Finding a target minimum direct gap among crystals of space group P2_1/c

The question was which of 9 crystals of space group P2_1/c comes to a minimum direct gap of 3.31 eV, within 0.08 eV. I calculated the minimum direct gap one candidate at a time with PBEsol+D3(BJ) in GPAW. The crystal structures themselves had been relaxed beforehand with HSE06+D3.

I started from the known mean atomic mass of each candidate, listed in the table below.

<table>
<tr><th>candidate</th><th>mean atomic mass (u)</th></tr>
<tr><td>AuCl3</td><td>75.83</td></tr>
<tr><td>H3C4O</td><td>8.38</td></tr>
<tr><td>H3C4S</td><td>10.39</td></tr>
<tr><td>TeH3C4</td><td>22.33</td></tr>
<tr><td>H3SeC4</td><td>16.25</td></tr>
<tr><td>SnS2</td><td>60.94</td></tr>
<tr><td>SiTe2</td><td>94.43</td></tr>
<tr><td>ZnH6C2</td><td>10.61</td></tr>
<tr><td>SiS2</td><td>30.74</td></tr>
</table>

Among crystals of space group P2_1/c, a higher mean atomic mass has mostly gone with a smaller minimum direct gap in earlier results, which helped decide which candidate to try.

The first candidate was ZnH6C2, with a minimum direct gap of 4.43 eV.

To bring the value down, the next candidate needed a higher mean atomic mass, so I took SnS2 (60.94 u), which gave 1.88 eV.

The last two results, joined by a straight line, point to a mean atomic mass of about 32.72 u. Among the remaining crystals SiS2 is closest, with 30.74 u, and it gave 3.32 eV.

That matches 3.31 eV, so this crystal is the one the search was after.